Screening calcium-doped crystals for a chosen change in volume per atom

The aim is to find, among 10 calcium-doped crystals, a crystal whose change in volume per atom is 1.29 % to within 0.10 %. Each candidate is calculated in turn with MACE-MPA-0 using MACE. The candidates and their distances to the site's neighbours, as obtained in earlier calculations, are as follows:

\begin{tabular}{lrrr}
\hline
candidate & crystal structure & defect & mean distance to neighbours (Å) \\
\hline
K2TaNbO6 & Fm-3m & Ca-doped, cell of 30 atoms & 2.798 \\
SnS & Pnma & Ca-doped, cell of 32 atoms & 2.780 \\
KBa2AsBr2 & P-6m2 & Ca-doped, cell of 24 atoms & 3.376 \\
YAlO3 & R32 & Ca-doped, cell of 40 atoms & 2.399 \\
MgO2 & Pa-3 & Ca-doped, cell of 48 atoms & 2.315 \\
SrRuO3 & Imma & Ca-doped, cell of 30 atoms & 2.399 \\
Hf3N4 & I-43d & Ca-doped, cell of 28 atoms & 2.420 \\
YGa3 & Cu3Au type & Ca-doped, cell of 32 atoms & 3.019 \\
BaWO4 & I4\_1/a & Ca-doped, cell of 24 atoms & 2.649 \\
BaIr2P2 & I4/mmm & Ca-doped, cell of 25 atoms & 3.622 \\
\hline
\end{tabular}

For calcium-doped crystals, earlier results show that the change in volume per atom is mostly smaller where the distance to the site's neighbours is larger, so the search follows that trend.

The first candidate is Ca-doped SnS, and its change in volume per atom comes out at −0.12 %.

That is too low, so the next candidate should have a distance to the site's neighbours that is smaller: Ca-doped Hf3N4, with 2.420 Å. It gives 1.33 %.

This crystal fits the requirement, so no further candidates need to be checked.